To find a crystal with a Fermi velocity of 9.98 ×10⁵ m/s, within 0.20 ×10⁵ m/s, among 12 crystals of space group Fm-3m, the candidates are calculated successively with PBEsol in FLEUR. The geometries were not optimised in this step, having previously been relaxed with r2SCAN.

The following table lists the candidates together with their known mean atomic mass.

\begin{tabular}{lr}
\hline
candidate & mean atomic mass (u) \\
\hline
TiMo3 & 83.9 \\
Au3Pb & 199.5 \\
YMg3 & 40.5 \\
VW3 & 150.6 \\
Ta3W & 181.7 \\
Ca3In & 58.8 \\
W3Mo & 161.9 \\
YCd3 & 106.5 \\
Au3Sn & 177.4 \\
V3W & 84.2 \\
TaMo3 & 117.2 \\
TiW3 & 149.8 \\
\hline
\end{tabular}

The choice is guided by a trend in earlier results for crystals of space group Fm-3m: those with a higher mean atomic mass mostly show a higher Fermi velocity.

For TiMo3, the first candidate, the calculation yields 5.58 ×10⁵ m/s. This result is too low, so a crystal with a higher mean atomic mass is taken next: Ta3W, with a mean atomic mass of 181.7 u. It gives 6.26 ×10⁵ m/s. Being too low, this value points to a crystal with a higher mean atomic mass. Au3Pb, with 199.5 u, is calculated next and gives 9.97 ×10⁵ m/s. The result matches the target of 9.98 ×10⁵ m/s, so this crystal is the one sought.